What we set out to find was the pressure that brought the change in volume per atom of Co2NiPtSi4 (Pm) to −1.4 % within 0.1 %, using PBEsol calculations in GPAW. Only the settings 1.5, 3, 4.5 and 6 GPa are admissible for the calculations.

To begin with we ran at 4.5 GPa, and the result was −2.1 %. Since the result was too low and one run said nothing about the direction, the next run went at 1.5 GPa. It came out at −0.7 %.

A straight line through the last two runs reached the target at about 3.0 GPa. The nearest setting available was 3 GPa, and it gave −1.4 %. So we had hit the target within the tolerance and stopped.